## Finding a crystal with a target refractive index among crystals of space group Cm

The task: find, among 12 crystals of space group Cm, a crystal whose refractive index comes within 0.04 of 2.30. The unnamed code computes one candidate after the other with PBEsol. Earlier calculations already give the band gap of each candidate, listed below.

```
candidate,band gap (eV)
Al2Ga2AsP3,1.38
Mg2ZrTi3O10,3.00
YScAlGaN4,1.23
Al3InN4,2.21
CaMg3Se4,2.40
AlB5As2P4,0.61
MgCdS2,2.01
Y2ScBN4,1.70
Na2LiTaSe3S,2.71
Al3GaTe2S4,1.89
NbGa2SbO8,2.47
Sc2NbSbO8,3.17
```

For crystals of space group Cm, earlier results link the two properties in opposite directions: where the band gap is larger, the refractive index is mostly lower. That pattern steers the search. For CaMg3Se4, the first candidate, the calculation returns 2.15. Too low. We turn to Al3InN4, whose band gap is smaller at 2.21 eV, and obtain 2.30. This is the crystal the search is after, found after two runs.